Target elastic constant C44: a search among crystals of space group R3m

Candidates: 10 crystals of space group R3m. Wanted: an elastic constant C44 of 20.0 GPa, tolerance 5.0 GPa. The elastic constant C44 is computed candidate by candidate with PET-OMat-S in UPET. For each candidate, the volume per atom is already known from earlier calculations. The values are:

| candidate | volume per atom (Å³) |
|---|---|
| Zn2CuAuGe2 | 17.844 |
| CrCd2FePt2 | 20.586 |
| LiFe3Co3SiGe3 | 12.319 |
| In4BSb5 | 32.784 |
| TiAl3Ni3Mo | 13.434 |
| ZnCd3Te3Se | 32.987 |
| Al3Ga2Sb3As2 | 27.529 |
| TiNbPC | 13.369 |
| Ga6BSb4As3 | 25.627 |
| HfTi3C3N | 10.661 |

Known trend for crystals of space group R3m: as volume per atom rises, elastic constant C44 mostly falls. The choice of candidates follows this.

The search starts with Al3Ga2Sb3As2, which gives 28.3 GPa. The result is above the target. In4BSb5 has a larger volume per atom (32.784 Å³) and is tried next. It gives 18.1 GPa. This crystal fits. The search is complete after two runs.